# Identifying, among crystals of two elements, a crystal with the required volume per atom

Calculations with the unnamed code, using PBE0, are performed candidate by candidate in order to find which of 17 crystals of two elements has a volume per atom of 9.73 Å³, within 0.80 Å³.

The candidates, together with their mean atomic mass, already known, are set out below.

```
candidate	structure	mean atomic mass (u)
LiCl	rock salt	21.20
CaSe	CsCl type	59.52
GaGe	zinc blende	71.18
PbSe	rock salt	143.09
MgH2	rutile	8.77
SiO2	P6_422	20.03
SrTe	rock salt	107.61
SiO2	P4_2/nmc	20.03
AlRh	CsCl type	64.95
SiS2	I-42d	30.74
SiO2	P4_12_12	20.03
AlRu	CsCl type	64.03
TiAl	CsCl type	37.42
TiSe	NiAs type	63.42
CaF2	fluorite	26.02
CuPd	R-3m	84.98
AlN	zinc blende	20.49
```

Earlier results for crystals of two elements show that those with a higher mean atomic mass mostly have a larger volume per atom, and this guides the choice of candidate.

The first candidate is SiS2, whose volume per atom comes out at 22.34 Å³. The next candidate, MgH2, has a lower mean atomic mass, namely 8.77 u, since the last result was too high. Its value is 10.07 Å³. As the value lies within the tolerance of the target, this crystal is the one sought, found after two runs.